Target: a strain normal to the plane of -0.27 % for H2O (I4_1/amd), within 0.04 %, reached by adjusting the biaxial strain in the (001) plane. Method: PBE+D3(BJ), in VASP 6.6.1. Within this protocol, a run can be made at each of -1, -0.5, +0.5 and +1 %, and at no setting outside this list.

Starting at +0.5 %, the result is -0.20 %. The value so far is too high. Since a crystal that is stretched in a plane usually gets thinner across it, the next run moves to +1 %, which gives -0.39 %. The target of -0.27 % lies between the results for +0.5 % and +1 %, which are neighbouring settings, but neither result is within the tolerance. The closest is +0.5 %, with -0.20 %. A straight line between the two results reaches the target at about +0.68 %.